Tuning the lattice parameter c of TaNbTe5 (Pm) by pressure

Goal: find the pressure at which TaNbTe5 (Pm) has a lattice parameter c of 8.48 Å, within 0.03 Å. We use PBE calculations in VASP 6.6.1. Values are available at 0, 2, 4 and 6 GPa. Other settings have no entries.

Run 1 is at 0 GPa. The result is 8.60 Å. The current value is too high. The next setting is 4 GPa, because pressure usually shortens the lattice parameters. The result is 8.33 Å. Drawing a straight line through the last two results puts the target near 1.8 GPa. The closest setting we can use is 2 GPa. The result is 8.48 Å. The target is met at 2 GPa, with 8.48 Å, after three runs.